Here we go through 10 crystals with the rutile structure, calculating the density of one at a time with PET-OMat-S in UPET 0.3.1, until one reaches 1.586 g/cm³ within 0.300 g/cm³. Each candidate's mean atomic mass is available in advance, as listed below.

<table>
<tr><th>candidate</th><th>mean atomic mass (u)</th></tr>
<tr><td>SiO2</td><td>20.0</td></tr>
<tr><td>LaH2</td><td>47.0</td></tr>
<tr><td>Ru2N</td><td>72.0</td></tr>
<tr><td>RhO2</td><td>45.0</td></tr>
<tr><td>ReO2</td><td>72.7</td></tr>
<tr><td>Zr2N</td><td>65.5</td></tr>
<tr><td>MgH2</td><td>8.8</td></tr>
<tr><td>NbO2</td><td>41.6</td></tr>
<tr><td>MoO2</td><td>42.6</td></tr>
<tr><td>FePb2</td><td>156.7</td></tr>
</table>

The choice is guided by a trend seen in earlier results for crystals with the rutile structure: a higher mean atomic mass mostly means a higher density.

We start with ReO2, which gives 10.947 g/cm³. This is too high, so we go to a crystal with a lower mean atomic mass: MgH2, whose mean atomic mass is 8.8 u. It gives 1.426 g/cm³. The search ends here, since this crystal is the one sought.